### Searching among films that contain sulfur for a given electron affinity

Our task is to find, among 9 films that contain sulfur, a crystal whose electron affinity equals 4.37 eV within 0.03 eV. Calculations with PBEsol in GPAW are carried out for one candidate at a time.

Earlier calculations provide the band gap for every candidate. These values are collected below.

```json
[
  {"candidate": "Pb2P2S7(001)", "crystal structure": "C2", "film": "7.3 Å", "band gap (eV)": 2.01},
  {"candidate": "KBiS2(11-20)", "crystal structure": "R-3m", "film": "10.2 Å", "band gap (eV)": 1.16},
  {"candidate": "PtS2(001)", "crystal structure": "Pnnm", "film": "7.4 Å", "band gap (eV)": 0.35},
  {"candidate": "Zn5SeS4(100)", "crystal structure": "Imm2", "film": "7.7 Å", "band gap (eV)": 2.35},
  {"candidate": "CuSbS2(100)", "crystal structure": "Pnma", "film": "15.0 Å", "band gap (eV)": 0.22},
  {"candidate": "Zn2TeS(11-20)", "crystal structure": "R3m", "film": "8.1 Å", "band gap (eV)": 1.86},
  {"candidate": "BaSeS3(001)", "crystal structure": "P2_1/m", "film": "20.4 Å", "band gap (eV)": 0.88},
  {"candidate": "PbSnS2(100)", "crystal structure": "C2/m", "film": "8.2 Å", "band gap (eV)": 0.95},
  {"candidate": "CdS(11-20)", "crystal structure": "wurtzite", "film": "10.3 Å", "band gap (eV)": 1.71}
]
```

Earlier results for films that contain sulfur show that those with a larger band gap mostly have a smaller electron affinity. This guides the choice of the next candidate. We begin with Pb2P2S7(001), for which the calculation gives 3.85 eV. The result falls short of the target. We therefore turn to PbSnS2(100), whose band gap is smaller at 0.95 eV, and obtain 3.55 eV. The result for PbSnS2(100) has moved away from the target, contrary to the rule of thumb. Evidently the band gap is not all that determines the outcome. The search continues. As the result is too low, we proceed to CuSbS2(100), whose band gap of 0.22 eV is smaller. The calculation gives 4.90 eV. The last two results suggest, on a straight line, a band gap of about 0.51 eV. We therefore calculate PtS2(001), whose band gap of 0.35 eV is the closest remaining, and obtain 4.38 eV. This meets the requirement, and the search is complete after four runs.